Picking a crystal by its maximum zone-centre phonon frequency without LO shift among crystals that contain aluminium

Which of these 12 crystals that contain aluminium has a maximum zone-centre phonon frequency without LO shift of 182 cm⁻¹, within 20 cm⁻¹? We'll check them one by one, using HSE06 in the unnamed plane-wave code.

We already know the bulk modulus of each candidate from earlier calculations. Here they are.

| candidate | bulk modulus (GPa) |
|---|---|
| AlMoO4 (Cmmm) | 259.86 |
| Al4Co2AgRu (I4/mmm) | 181.45 |
| NbAl5Ir2 (I4/mmm) | 169.43 |
| AlIrO4 (I4_1md) | 266.37 |
| Hf2AlN (R-3m) | 160.15 |
| Ta2Al3Co (R-3m) | 188.50 |
| Y3Mg2Al (P-3m1) | 51.72 |
| AlRu3W2 (P4/mmm) | 294.52 |
| Al3InSe4 (Pm-3m) | 62.51 |
| AlWN2 (P3m1) | 267.70 |
| Al4Ni3Ru (P4/mmm) | 185.44 |
| Ta2Al3Ni (P6_3/mmc) | 181.23 |

Here is a useful trend. Among crystals that contain aluminium, when the bulk modulus is higher, the maximum zone-centre phonon frequency without LO shift is mostly higher too. Earlier results show this. We follow it.

First candidate: AlIrO4. Result: 799 cm⁻¹.

The value is too high, so we move to a lower bulk modulus. We take Al3InSe4 (62.51 GPa) and get 184 cm⁻¹.

That is close enough to 182 cm⁻¹. We are done after two runs.